# On the share of Sb replaced by As needed for a given formation energy in NaSc3HgSb4 (P-43m)

Calculations with PET-OMat-S in UPET 0.3.1 are used to find at which share of Sb replaced by As the formation energy of NaSc3HgSb4 (P-43m) comes to −0.46 eV/atom, within 0.01 eV/atom. Runs could be performed at 0, 25, 50, 75 and 100 % and at no other settings.

The search begins at 50 %, which gives −0.41 eV/atom.

Too high as it stands, the result leaves the direction open, so the next run is placed at 75 %. It gives −0.46 eV/atom. The result falls within the tolerance, which concluded the search.